At which biaxial strain in the (001) plane does the minimum direct gap of Cu7AgO4 (C2/m) reach 0.47 eV, within 0.01 eV? This section answers the question with PBEsol calculations in VASP. Calculations are available at 0, +1.5, +3 and +4.5 % and at no other settings.

As a starting point, we take +1.5 %. The result is 0.52 eV.

This is too high, and a single run does not show which way to go. So a second run is made at 0 %. It gives 0.54 eV.

If we draw a straight line through the last two results, it meets the target at roughly +5.2 %. We use the closest setting, +4.5 %, and obtain 0.44 eV.

The last two runs define a straight line, which crosses the target at about +3.2 %. At +3 %, the nearest available setting, the result is 0.47 eV.

The run at +3 % gives 0.47 eV, which is close enough to 0.47 eV. In total, the search took four runs.